Objective: find the share of S replaced by Te at which the bulk modulus of Cd6SeS5 (Cm) reaches 37.75 GPa, within 0.40 GPa. Method: PET-OMat-S calculations in UPET. Only the settings 40, 60, 80 and 100 % can be run.

The search starts at 100 %, which gives 35.84 GPa. Result of the first run, made at an extreme setting: too low. This leaves settings on one side only. 60 % is run next and gives 41.09 GPa.

Drawing a straight line through the last two points puts the target near 85 %. The run at 80 %, the closest available setting, gives 37.99 GPa. This meets the target. Final setting: 80 %. Final value: 37.99 GPa. Runs used: three runs.

The runs are summarized below in the sequence in which they were carried out.

```
share replaced (%)  bulk modulus (GPa)
100                              35.84
60                               41.09
80                               37.99
```